Calculations with PBE in GPAW are used to identify which of 12 films with (010) faces has an ionisation energy of 4.46 eV, to within 0.06 eV. They are done one candidate at a time.

The table below lists the band gap of every candidate, taken from earlier calculations.

```
candidate	crystal structure	film	band gap (eV)
Al3GaAs3P(010)	Cm	6.0 Å	0.4
ZrHfO4(010)	Pc	5.1 Å	3.4
Ga2InSb3(010)	Imm2	20.2 Å	0.3
SiGe5(010)	Imm2	18.2 Å, H-capped	0.5
Ta2O5(010)	Pmmn	6.6 Å	1.9
Ga3Sb2As(010)	Imm2	12.9 Å	0.3
SiGe(010)	Amm2	9.9 Å, H-capped	1.0
ZnCdHg2S4(010)	Cm	6.2 Å	1.4
Zn2Cd3TeSe4(010)	Cm	6.5 Å	1.5
Mg3CdO4(010)	Cm	5.1 Å	1.9
As2Te2S(010)	C2/m	7.7 Å	0.8
Y2Sc3AlN6(010)	C2/m	9.7 Å	0.8
```

In earlier results for films with (010) faces, the band gap and the ionisation energy mostly rise together: a larger band gap goes with a higher ionisation energy. This is used to select the next candidate.

For Mg3CdO4(010), taken first, the result is 5.44 eV. Since the value lies above the target, SiGe(010) follows, with its smaller band gap of 1.0 eV. It yields 4.48 eV. This agrees with the target of 4.46 eV within the tolerance, which identifies the crystal sought after two runs.